Out of 12 crystals that contain bromine, which one comes to a band gap of 5.75 eV, within 0.20 eV? We check the candidates one after another with HSE06@PBE in GPAW 26.7.0. The structures themselves were not relaxed in these calculations. That step had been done earlier with PBEsol.

The table below gives the mean atomic mass, which is known for all candidates:

```
candidate	structure	mean atomic mass (u)
K3BrCl2	P-3m1	44.68
Ag2BrCl	R-3m	82.77
K3Br2Cl	P3m1	52.09
KAg3Br4	Pm-3m	85.29
Ag3IBr2	P-6m2	101.72
KAgBr2	P-3m1	76.69
YBiSbBrO4	I4/mmm	70.44
Cs2GePbIBr5	I4mm	107.21
Ag5IBrCl3	Imm2	85.25
PbBr2	rutile	122.34
CsBr	P6_3/mmc	106.41
Li5BrCl4	Immm	25.64
```

The choice is guided by a pattern seen earlier in crystals that contain bromine. Those whose mean atomic mass is higher mostly have a smaller band gap.

Our first calculation, for KAgBr2, gives 3.58 eV. Since the value falls short, we look for a lower mean atomic mass and choose K3BrCl2, with 44.68 u. Its result is 5.81 eV. This is the crystal we were looking for.